Calculations with LDA in Elk are used to determine the pressure at which the minimum direct gap of BN (P-6m2) comes to 4.093 eV, within a tolerance of 0.010 eV. Before these calculations, the crystal structures had been relaxed with a different method, namely rVV10. The calculations, however, can only be carried out at 0, 2, 4 and 8 GPa, and at no other settings.

A first calculation at 0 GPa returns 4.288 eV. With the first setting at the end of the range giving a value that is too high, there is only one direction left in which to look. The search therefore continues with 4 GPa, which yields 4.171 eV. Drawing a straight line through the two latest results, we expect the target near 6.7 GPa. We therefore run at 8 GPa, the closest setting available, and obtain 4.091 eV. Since this is within the tolerance, no further runs are needed, and the search ends after three runs.